**Determining the biaxial strain in the (0001) plane needed for a given density of Zr3Ta4C7 (R3m)**

Our question concerns Zr3Ta4C7 (R3m): for which biaxial strain in the (0001) plane is its density equal to 10.743 g/cm³, within a tolerance of 0.030 g/cm³? We answer it by calculation, using MACE 0.3.16 with MACE-MPA-0. Only the settings -4.5, -3, -1.5 and 0 % are available for the calculations.

Our starting point is -3 %, which gives 11.193 g/cm³.

The current value is too high. From physics we expect the following: stretching a crystal usually lowers its density. Following this, we continue with 0 % and obtain 10.762 g/cm³. This is within the tolerance of the target, so the search ends here after two runs.